GaP (wurtzite): the biaxial strain in the (0001) plane required for a given effective electron mass

For GaP (wurtzite), the biaxial strain in the (0001) plane was sought at which the effective electron mass equals 0.163 mₑ, within 0.002 mₑ. The answer was obtained from LDA calculations in GPAW. The settings at which runs are possible are limited to -1.5, -0.75, 0, +0.75 and +1.5 %.

At 0 %, the first run gave 0.174 mₑ. Too high a value was obtained, and one run does not show which way to go. A second run at +0.75 % gave 0.169 mₑ. By a linear estimate through the last two runs, about +1.65 % would be needed. At +1.5 %, the nearest setting available, 0.164 mₑ was obtained. The target is met at +1.5 %, where 0.164 mₑ was obtained. Three runs were needed in all.